## A search of crystals of two elements for a given density

This experiment searches 12 crystals of two elements for a density of 7.20 g/cm³, allowing 0.40 g/cm³ either way. Each candidate is calculated separately with PBEsol, using the unnamed plane-wave code. As a guide, the mean atomic mass of each candidate, already known, is listed in the following table.

| candidate | structure | mean atomic mass (u) |
|---|---|---|
| Ga3Fe | P4_2/mnm | 66 |
| BaO2 | fluorite | 56 |
| Mn3Ge | Pm-3n | 59 |
| Nb4Al3 | P6/mmm | 65 |
| Ir3Mo | P-6m2 | 168 |
| GeO2 | P4_2/mnm | 35 |
| Al3Ni | Pmmm | 35 |
| Ti3In | Cu3Au type | 65 |
| SiO2 | P6_322 | 20 |
| TaMo | P4/mmm | 138 |
| NiRu5 | P-6m2 | 94 |
| HfSe2 | P2_1/c | 112 |

Earlier results for crystals of two elements show that those with a higher mean atomic mass mostly have a higher density. This guides the choice of the next candidate. HfSe2 is calculated first, and its density is 8.34 g/cm³. Because the last result exceeds the target, NiRu5 is taken next for its lower mean atomic mass of 94 u. Its result is 12.07 g/cm³. The result for NiRu5 moved away from the target, against the rule of thumb, so the mean atomic mass is not all that counts. The search continues. Since the value is too high, the next crystal should have a lower mean atomic mass. The choice is BaO2, at 56 u, and it yields 5.03 g/cm³. A straight line through the last two results puts the target at a mean atomic mass of about 68 u. Of the remaining candidates, Ga3Fe comes nearest (66 u), and it gives 7.15 g/cm³. The result matches the target of 7.20 g/cm³ within the tolerance, and this crystal is the one sought. The search ends after four runs.